To find an electron affinity of 2.726 eV, within 0.090 eV, among 12 films that contain nitrogen, I ran PBE calculations in Quantum ESPRESSO 7.5 for one candidate after another.

Earlier calculations provide the band gap for every candidate, as shown in the following table.

| candidate | crystal structure | film | band gap (eV) |
|---|---|---|---|
| Lu2Sc4Al3N9(10-10) | – | 8 Å, Lu at the surface | 0.50 |
| YSc2N3(010) | Immm | 4.7 Å | 0.55 |
| AlBN2(010) | Cm | 8.2 Å | 2.03 |
| Ge2SiN4(010) | P2_1/m | 4.6 Å | 0.51 |
| YScInN3(11-20) | P3m1 | 6.7 Å | 0.91 |
| BaCSNCl(010) | P2_1/m | 7.0 Å | 3.80 |
| Sc3In2N5(110) | I4/mmm | 9.2 Å | 0.69 |
| Sc2AlInN4(010) | C2/m | 7.9 Å | 0.66 |
| MgHfN2(110) | I-42d | 8.6 Å | 1.25 |
| Si2CN4(100) | Aea2 | 5.5 Å | 3.57 |
| LaTaN2F2(110) | Cmc2_1 | 7.5 Å | 2.73 |
| GaInN2(11-20) | R3m | 5.1 Å | 0.56 |

The choice of the next candidate is guided by earlier results for films that contain nitrogen, in which a larger band gap mostly coincided with a smaller electron affinity.

1. The calculation for Ge2SiN4(010), the first candidate, gives 5.496 eV.
2. Since the result is above the target, I chose a crystal with a larger band gap, namely BaCSNCl(010) (3.80 eV), which gave 1.737 eV.
3. A linear estimate from the last two results points to a band gap near 2.93 eV. The closest remaining candidate is LaTaN2F2(110), at 2.73 eV, which gives 2.200 eV.
4. A linear estimate from the last two points places the target near a band gap of 1.51 eV. The closest remaining candidate is MgHfN2(110), at 1.25 eV, which yielded 2.694 eV.

This crystal is accordingly the one that was being looked for, and no further candidates need to be examined.